Here we search among 13 crystals that contain palladium for a mean nearest-neighbour distance of 2.342 Å. A result within 0.010 Å counts as a match. We calculate the candidates one after another with PBEsol in VASP 6.6.1.

We already know the mean atomic mass of every candidate. It is shown in the table below.

| candidate | structure | mean atomic mass (u) |
|---|---|---|
| Co4Ag3Pd | R-3m | 83.2 |
| Ni3PdSn4 | Pm | 94.7 |
| Pd4Si3Ge | P2_1/m | 72.8 |
| AuPd3Sn4 | C2/m | 123.9 |
| MnFePd6 | Fm-3m | 93.7 |
| Ni2AgPdSi4 | Pm | 55.5 |
| In4CuPd | I422 | 104.9 |
| Cu2AgPd | P4/mmm | 85.3 |
| AlGaNiPd | P4mm | 65.5 |
| ZnPd5Se | P4/mmm | 96.6 |
| VNi2Pd3Si2Ge | Pm | 68.5 |
| LiPd2Sn2 | P4/nmm | 91.4 |
| Pd2Pt | P-3m1 | 136.0 |

Among crystals that contain palladium, a higher mean atomic mass mostly goes together with a larger mean nearest-neighbour distance, as earlier results show. This gives us a useful hint for choosing the next candidate.

Our first choice is VNi2Pd3Si2Ge, and the calculation gives 2.381 Å. Since the value exceeds the target, the next candidate should have a lower mean atomic mass. The calculation for AlGaNiPd, whose mean atomic mass is 65.5 u, gives 2.523 Å. Here the rule of thumb fails: AlGaNiPd takes us away from the target. The mean atomic mass is a useful guide, but not the only thing that counts. We go on to the next step. To bring the value down, a crystal with a lower mean atomic mass is needed. Ni2AgPdSi4, with a mean atomic mass of 55.5 u, gives 2.348 Å. This matches the target of 2.342 Å, so this crystal is the one we were looking for. The search took three runs.